Search over pressure for a wanted density of CsW2N6 (Fd-3m)

Runs with PET-MAD-S 1.6 in UPET 0.3.1 were made to find the pressure at which CsW2N6 (Fd-3m) had a density of 6.83 g/cm³, within 0.05 g/cm³. The workflow allowed runs at 0, 2.5, 5, 7.5 and 10 GPa and at no other settings.

At 0 GPa, the first run gave 6.09 g/cm³. Because pressure raises the density, a result that was too low indicated which side to search next. The workflow ran 5 GPa and obtained 6.49 g/cm³. The last two runs, joined by a straight line, pointed to about 9.2 GPa. At 10 GPa, the closest available setting, the result was 7.08 g/cm³. A linear estimate from the last two runs put the target at about 7.9 GPa, so the next run was made at the nearest available setting, 7.5 GPa. It gave 6.81 g/cm³. This value was accepted as within the tolerance, which ended the search.